**How the pressure was adjusted to set the linear thermal expansion coefficient at 300 K of AlCo (CsCl type)**

The task was to find the pressure that brought the linear thermal expansion coefficient at 300 K of AlCo (CsCl type) to 8.43 ×10⁻⁶/K, within 0.10 ×10⁻⁶/K. Each run was a PBEsol calculation done in VASP. We could only run calculations at 0, 3, 6, 9 and 12 GPa, so we limited the search to these settings.

At 0 GPa, the first calculation gave 9.14 ×10⁻⁶/K. We had started at one end of the range, and the result there was already too high. Because no setting lay further out on that side, the search could only continue in the other direction. The next run used 3 GPa and returned 8.49 ×10⁻⁶/K. That was close enough, and the search ended here.